At what share of Se replaced by S does the band gap of Ga2TeSe (single layer) come to 1.15 eV, within 0.02 eV? The runs below, done with PBEsol in GPAW 26.7.0, answer this. Keep in mind that we can run it at 0, 33.3, 66.7 and 100 %, and at no other setting.

I started at 66.7 %, which gave 1.03 eV.

This is below the target, but a single run doesn't show which way to move. A second run at 0 % gave 1.26 eV.

Drawing a straight line through the last two results puts the target at roughly 32 %. The closest setting I could use was 33.3 %, and it gave 1.15 eV.

This result is close enough to 1.15 eV, so no further runs are needed. The search took three runs in total.